We want the biaxial strain in the (001) plane that brings the volume per atom of ZrHfMo2Si2 (Pmc2_1) to 16.546 Å³, with a tolerance of 0.030 Å³. To find it, we run calculations with PBEsol in CP2K 2026.2 at several settings. Only the settings -1.6, -0.8, 0, +0.8 and +1.6 % are open to us, so we work with these.

We start at 0 %. The result is 16.405 Å³. So far the result is too low. Here it helps that stretching a crystal usually gives it more volume. Following that, we move to +1.6 %, which gives 16.718 Å³. Using a linear estimate through the last two points gives about +0.72 %. The nearest setting is +0.8 %, and there the value is 16.561 Å³. This is within the tolerance. The answer is +0.8 %, with 16.561 Å³, found after three runs.

The runs described above are summarised below, from first to last.

```
strain (%)	volume per atom (Å³)
0	16.405
1.6	16.718
0.8	16.561
```